**Finding the biaxial strain in the (10-10) plane that gives SiO2 (P6_222) a chosen mean nearest-neighbour distance**

We look for the biaxial strain in the (10-10) plane at which the mean nearest-neighbour distance of SiO2 (P6_222) reaches 1.611 Å within 0.001 Å, and answer this with BKS calculations in LAMMPS. The available settings are -3, -1.5, 0, +1.5 and +3 %, and no others.

At 0 %, the first run yields 1.600 Å. So far the result is too low, and stretching a crystal usually moves its atoms apart. The search therefore continues with +1.5 % and obtains 1.605 Å. A linear estimate from the last two runs places the target near +3.3 %. We run at +3 %, the closest setting available, and obtain 1.611 Å. The result meets the target within the tolerance, and the search stops after three runs.

The following table summarises all of these runs in the sequence in which they are carried out.

```
strain (%),mean nearest-neighbour distance (Å)
0,1.600
1.5,1.605
3,1.611
```